### Which of the crystals that contain tin reaches the wanted band gap

Among 12 crystals that contain tin, the one with a band gap of 1.49 eV, within 0.10 eV, was sought by calculating one candidate after another with SCAN in VASP 6.6.1. The crystal structures used here had been relaxed beforehand with PBE.

For every candidate, the table below gives the mean atomic mass, which was known beforehand.

```
candidate	mean atomic mass (u)
Sr2TiSnO6 (Fm-3m)	43.8
HfTi2SnS8 (C2/m)	54.1
Si4GeSnO12 (C2)	27.5
SnO2 (P3_221)	50.2
TiSnPb2O6 (P4/mmm)	67.7
Si4Ge3Sn (R3m)	56.1
VCo2Sn (Heusler)	71.9
CsSnI3 (P4/mbm)	126.5
ScMn6Ge2Sn4 (P6/mmm)	76.5
MgCu2SnS4 (P-3m1)	49.8
SnBi2S3 (Immm)	105.5
MgSnAs2 (R3m)	73.2
```

Among crystals that contain tin, a higher mean atomic mass has mostly gone along with a smaller band gap in earlier results, which served as a guide in this search.

For SnO2, the first candidate, the calculated band gap is 2.22 eV.

The value is too high, which points to a crystal with a higher mean atomic mass, and TiSnPb2O6, whose mean atomic mass is 67.7 u, yields 2.19 eV.

Being too high, the result leads to ScMn6Ge2Sn4, a candidate with a higher mean atomic mass of 76.5 u. Its calculation gives 0.00 eV.

A linear estimate based on the last two results suggests a mean atomic mass of about 70.5 u. The nearest remaining candidate is VCo2Sn, at 71.9 u, with a result of 0.00 eV.

After four runs, the search closes without finding the crystal. The rule that guided it, applied to the values obtained, calls for a mean atomic mass from 67.7 u to 71.9 u, but no remaining candidate has a mean atomic mass in that range. The closest value came from TiSnPb2O6, which gave 2.19 eV.